Biaxial strain in the (010) plane that gives HC (Pbca) the wanted volume per atom

At which biaxial strain in the (010) plane does the volume per atom of HC (Pbca) come to 9.35 Å³? The answer is found by calculations with r2SCAN+rVV10 in the unnamed code. A deviation of up to 0.01 Å³ is accepted. Only the settings 0, +0.75, +1.5 and +2.25 % are available for runs.

The first run is at 0 %. It gives 9.22 Å³.

The current value is too low. It is known that stretching a crystal usually gives it more volume. The search therefore moves to +1.5 %, which gives 9.35 Å³.

This value lies within the tolerance. The search is complete after two runs.